**A search of crystals that contain aluminium by minimum direct gap**

This section searches 12 crystals that contain aluminium for one with a minimum direct gap of 2.9 eV. A deviation of 0.1 eV is allowed. Each candidate is calculated separately with HSEsol in VASP. The atomic positions and cells were relaxed with PBE beforehand.

Each candidate has a known mean atomic mass. These values are given below.

| candidate | structure | mean atomic mass (u) |
|---|---|---|
| SrAl2SnO6 | Imm2 | 35.6 |
| ScAlBi2O6 | P-6m2 | 58.6 |
| AlPb2BiO6 | Fm-3m | 74.6 |
| InAlSb2 | P-4m2 | 96.3 |
| ScAlIn2O6 | P-6m2 | 39.8 |
| ScTaAl2O7 | Cmmm | 35.6 |
| YAlN2 | R-3m | 36.0 |
| Al8Sb3As5 | Cm | 59.7 |
| Al12SbAs9P2 | Pm | 49.2 |
| Al3As2P | P3m1 | 43.6 |
| AlIn2As3 | P3m1 | 80.2 |
| AlF3 | ReO3 type | 21.0 |

We use a trend to guide the search. For crystals that contain aluminium, earlier results link a higher mean atomic mass to a smaller minimum direct gap in most cases.

1. For the first run, I chose InAlSb2. Its calculated minimum direct gap is 0.9 eV.
2. Since the value is too low, the search moves to a lower mean atomic mass. The next candidate is AlIn2As3, with 80.2 u. It gives 0.7 eV.
3. Against the rule of thumb, AlIn2As3 moved the result away from the target. This shows that the mean atomic mass is not all that counts. The search is not finished yet. Since the value is too low, the search moves to a lower mean atomic mass. The next candidate is Al8Sb3As5, with 59.7 u. It gives 1.3 eV.
4. The last result is below the target. So I looked for a lower mean atomic mass. Al3As2P has a mean atomic mass of 43.6 u and gives 2.8 eV.

The target of 2.9 eV is met within the tolerance. The search over crystals took four runs.